### Finding a target density among crystals of space group P-62m that contain phosphorus

This part of the data set asks which of 13 crystals of space group P-62m that contain phosphorus has a density of 8.56 g/cm³, within 0.20 g/cm³. The density is calculated for one candidate at a time with PBE in Quantum ESPRESSO 7.5. Each candidate's mean atomic mass was available from the start and is listed below.

| candidate | mean atomic mass (u) |
|---|---|
| CrFePd2P2 | 63.77 |
| FeCuP | 50.12 |
| LiRuP | 46.33 |
| MnPtP | 93.66 |
| MnCuP | 49.82 |
| NiPdP | 65.36 |
| CrFePt2P2 | 93.32 |
| CrFeNi2P2 | 47.86 |
| MnAuP | 94.29 |
| TiCrP | 43.61 |
| ZrZnP | 62.53 |
| ScRuP | 59.00 |
| V4P2C | 39.68 |

For crystals of space group P-62m that contain phosphorus, the mean atomic mass and the density have mostly risen together in earlier results. Those with a higher mean atomic mass tend to have a higher density, and this guides the choice.

1. For the first candidate, CrFeNi2P2, the calculation gives 7.04 g/cm³.
2. To bring the result up, the search picks a crystal with a higher mean atomic mass: CrFePd2P2 (63.77 u). It gives 7.67 g/cm³.
3. Too low, so the next choice is NiPdP, whose mean atomic mass is higher (65.36 u). The result is 8.49 g/cm³.

This is the crystal that was looked for, found after three runs.